Among 9 crystals of two elements, we look for one with a density of 8.8 g/cm³, to within 0.3 g/cm³. Each candidate is calculated in turn, with PBE in the unnamed code. The mean atomic mass is already known for every candidate, as listed below.

| candidate | mean atomic mass (u) |
|---|---|
| CsNi3 (Cu3Au type) | 77.2 |
| Ru2S (antifluorite) | 78.1 |
| InSe2 (rutile) | 90.9 |
| Rh2C (R-3m) | 72.6 |
| SiC (P4/nmm) | 20.0 |
| Ta4O (P-43m) | 148.0 |
| W2B5 (P6/mmm) | 60.2 |
| Zr2B (rutile) | 64.4 |
| SiC (Aea2) | 20.0 |

The choice is guided by earlier results for crystals of two elements, in which those with a higher mean atomic mass mostly have a higher density.

1. First up is SiC (Aea2), with a density of 3.2 g/cm³.
2. Since the result is below the target, we pick Ru2S, with a higher mean atomic mass of 78.1 u. Result: 9.2 g/cm³.
3. Going by a straight line through the last two points, a mean atomic mass of about 74.2 u should hit the target. The nearest candidate left is Rh2C (72.6 u), giving 10.1 g/cm³.
4. Contrary to the tendency, the result for Rh2C moves away from the target. Other factors besides the mean atomic mass matter, and we go on. Since the result is above the target, we pick W2B5, with a lower mean atomic mass of 60.2 u. Result: 8.8 g/cm³.

This is the crystal we were looking for, found after four runs.